Which of 10 crystals of space group F-43m has a formation energy of -1.424 eV/atom, within 0.100 eV/atom? We calculate the formation energy one candidate at a time with PBEsol in VASP.

From earlier calculations, the volume per atom of every candidate is already known:

```json
[
  {"candidate": "ZnCd2Ge", "volume per atom (Å³)": 19.409},
  {"candidate": "Zr5SiN8", "volume per atom (Å³)": 12.533},
  {"candidate": "Zn2AuGe", "volume per atom (Å³)": 16.434},
  {"candidate": "MgTi4MnO8", "volume per atom (Å³)": 10.747},
  {"candidate": "BaLaAg4", "volume per atom (Å³)": 23.348},
  {"candidate": "LiTiAlPd", "volume per atom (Å³)": 14.118},
  {"candidate": "BaSrZrTiO6", "volume per atom (Å³)": 13.277},
  {"candidate": "Al4FeHgO8", "volume per atom (Å³)": 10.264},
  {"candidate": "BaNaZrNbO6", "volume per atom (Å³)": 13.510},
  {"candidate": "SrTaSbO6", "volume per atom (Å³)": 13.572}
]
```

The choice is guided by earlier results for crystals of space group F-43m: where the volume per atom is larger, the formation energy is mostly higher as well.

First up is ZnCd2Ge: 0.207 eV/atom. Too high. Moving to a smaller volume per atom, we try LiTiAlPd (14.118 Å³) and get -0.593 eV/atom. The value lies above the target. Next is MgTi4MnO8, whose volume per atom of 10.747 Å³ is smaller, and it gives -2.761 eV/atom. A linear estimate based on the last two results gives a volume per atom of about 12.826 Å³. Of the remaining crystals, Zr5SiN8 is closest at 12.533 Å³, and its result is -1.479 eV/atom. The search is therefore over: this crystal meets -1.424 eV/atom.